# Which of the crystals that contain vanadium has the wanted shear modulus

This record follows a search through 11 crystals that contain vanadium for a shear modulus of 86.4 GPa, within 2.0 GPa. Each candidate is calculated in turn with SevenNet-l3i5, using SevenNet 0.13.0. We already have the formation energy of every candidate from earlier calculations. These values are:

```
candidate           formation energy (eV/atom)
Zr4TaV3C4N4 (P3m1)                      -0.638
V2FeRu (P4/mmm)                         -0.246
VGaGe (Fdd2)                            -0.221
TiV3Co2Pd2Si4 (Pm)                      -0.617
TiNbVSi6 (P2)                           -0.522
ZrVN2 (P-3m1)                           -1.107
HfV2C3 (P-3m1)                          -0.607
VTl2CS (P-6m2)                           0.196
V6AlP (Pm-3)                            -0.389
Hf3VN4 (Pm-3m)                          -1.589
VMnN2 (R-3m)                            -0.693
```

We rely on a trend seen in earlier results for crystals that contain vanadium. Those with a higher formation energy mostly have a lower shear modulus.

For the first candidate, TiNbVSi6, the shear modulus comes out as 63.4 GPa.

Too low. Moving to a lower formation energy, the search takes VMnN2, at -0.693 eV/atom, which returns 90.6 GPa.

A straight line through the two latest results meets the target at a formation energy of about -0.667 eV/atom, so the next candidate is Zr4TaV3C4N4, at -0.638 eV/atom. It yields 87.2 GPa.

The search therefore ends with this crystal.